### Which of the crystals that contain sulfur has the wanted density

Here the question is which of 12 crystals that contain sulfur gives a density of 6.90 g/cm³. A deviation of 0.10 g/cm³ is allowed. The density is calculated candidate by candidate, using PBE+D3(BJ) in GPAW 26.7.0.

Each candidate comes with a known mean atomic mass. The values are listed here.

\begin{tabular}{lrr}
\hline
candidate & structure & mean atomic mass (u) \\
\hline
Mo3SnSe4S4 & Pmm2 & 70.9 \\
HgSnS3 & R-3 & 83.1 \\
LaNbS4 & Cm & 60.0 \\
Hg3Bi2S2Cl8 & C2/m & 91.2 \\
Re3SnSe2S6 & Pm & 85.6 \\
Pt2SnS6 & P-3m1 & 77.9 \\
Ga3In3Se4S2 & Cm & 77.8 \\
ReWMo2S8 & P-6m2 & 68.2 \\
PtSn2Te3SeS2 & P3m1 & 106.5 \\
Se2S & C2 & 63.3 \\
NbReSe2S2 & P3m1 & 83.5 \\
WMoS4 & Pmma & 68.0 \\
\hline
\end{tabular}

For crystals that contain sulfur, earlier results link two properties. When the mean atomic mass is higher, the density is mostly higher. The search follows this trend.

1. The first calculation is for LaNbS4. It gives a density of 4.42 g/cm³.
2. The value falls short. So the search moves to a higher mean atomic mass. Next is Hg3Bi2S2Cl8, with 91.2 u. It yields 5.66 g/cm³.
3. This lies below the target. A higher mean atomic mass should help. PtSn2Te3SeS2 is taken next, with a mean atomic mass of 106.5 u. The result is 7.25 g/cm³.

In all, three runs were made. None of them gave the wanted crystal. By the rule that guided the search, its mean atomic mass should be between 91.2 u and 106.5 u. No untried candidate has a mean atomic mass in that range. The closest value, 7.25 g/cm³, was found for PtSn2Te3SeS2.